Among 12 crystals that contain tin, one is sought whose Young's modulus equals 96.1 GPa, to within 3.0 GPa. Candidates are calculated one after another with AM05, using SIESTA.

Earlier calculations provide the formation energy of each candidate, as listed in the following table.

```json
[
  {"candidate": "ZnCdSn2O6", "structure": "R3", "formation energy (eV/atom)": -1.429},
  {"candidate": "Sr2TiSnO6", "structure": "Fm-3m", "formation energy (eV/atom)": -2.761},
  {"candidate": "LiAlSn", "structure": "half-Heusler", "formation energy (eV/atom)": -0.139},
  {"candidate": "GeSn2S3", "structure": "P-3m1", "formation energy (eV/atom)": -0.442},
  {"candidate": "Sn5Te4S", "structure": "I4/mmm", "formation energy (eV/atom)": -0.312},
  {"candidate": "SnTe", "structure": "rock salt", "formation energy (eV/atom)": -0.296},
  {"candidate": "Mg2SiSnO6", "structure": "Cm", "formation energy (eV/atom)": -2.242},
  {"candidate": "Ba6GeSnO2", "structure": "Fm-3m", "formation energy (eV/atom)": -1.493},
  {"candidate": "MgSn2Bi2", "structure": "R-3m", "formation energy (eV/atom)": -0.012},
  {"candidate": "TiSnO3", "structure": "P4mm", "formation energy (eV/atom)": -2.335},
  {"candidate": "NaSn3", "structure": "Cu3Au type", "formation energy (eV/atom)": -0.123},
  {"candidate": "MgSn2As2", "structure": "R-3m", "formation energy (eV/atom)": -0.239}
]
```

In crystals that contain tin, a higher formation energy has usually been associated with a lower Young's modulus. This observation, limited to crystals that contain tin, guides the order in which candidates are examined.

The search begins with ZnCdSn2O6, for which the calculation gives 121.5 GPa. This result is too high, so a crystal with a higher formation energy is taken next: GeSn2S3, whose formation energy is -0.442 eV/atom. It gives 93.4 GPa. The value lies within the tolerance of the target, and the crystal sought has been identified after two runs.